## Finding the biaxial strain in the (10-10) plane that gives MgZnO2 (P3m1) a chosen band gap

The biaxial strain in the (10-10) plane is varied until the band gap of MgZnO2 (P3m1), calculated with r2SCAN+D4 in the unnamed code, lies within 0.01 eV of 3.15 eV. Relaxation of the structures was done separately, with r2SCAN. The choice is limited to -3, -2, -1 and 0 %, since runs are possible only there.

At 0 %, the first run gives 3.00 eV. Too low at the end of the range: the first run leaves only one side to search. Running -1 % next gives 3.05 eV.

Through the last two results, a straight line meets the target at about -3.0 %, so the next run is at -3 %. It gives 3.15 eV. The result is within the tolerance, and no further run is needed.